## Selecting from crystals of four elements by band gap

Which of 11 crystals of four elements has a band gap of 5.37 eV, within 0.20 eV? We calculate the band gap one candidate at a time with r2SCAN in GPAW. All structures were relaxed with PBEsol before these calculations. The table below lists the known mean atomic mass of each candidate.

```
candidate    structure  mean atomic mass (u)
ZrHfSi2O8        I-4m2                    38
In2Ag2Te3Se         C2                   113
AlGa5Sb3P3          R3                    69
Sr2ScTaO6          R-3                    50
LaYAl2O6        P4/mmm                    38
TiTaCr2C2         P4mm                    59
MnCoNiGe         F-43m                    61
CsAgGe2Cl6      P4/mmm                    60
Ba2HfTiO6       P4/mmm                    60
MnBe3CdAu3          R3                    98
BaAuTeF         P4/nmm                   120
```

We let earlier results guide the choice: for crystals of four elements, the band gap is mostly smaller where the mean atomic mass is higher.

CsAgGe2Cl6 comes first. Its band gap is 0.00 eV. Since the value is too low, we choose ZrHfSi2O8, with a lower mean atomic mass of 38 u, and obtain 5.41 eV. That matches the target 5.37 eV within the tolerance, and the search stops at this crystal after two runs.